## Finding the biaxial strain in the (100) plane that gives MoB (Cmcm) a target density

The task is to find the biaxial strain in the (100) plane that puts the density of MoB (Cmcm) at 8.46 g/cm³, with a tolerance of 0.02 g/cm³. We calculate with PBEsol, using the unnamed code. The available settings are 0, +1.2, +2.4 and +3.6 %. There are no runs at any other setting.

At 0 %, the result is 8.72 g/cm³. Current value: too high. The physics says that stretching a crystal usually lowers its density, so the next setting is +2.4 %, and it yields 8.46 g/cm³. This lies within the tolerance of the target, and the search is done.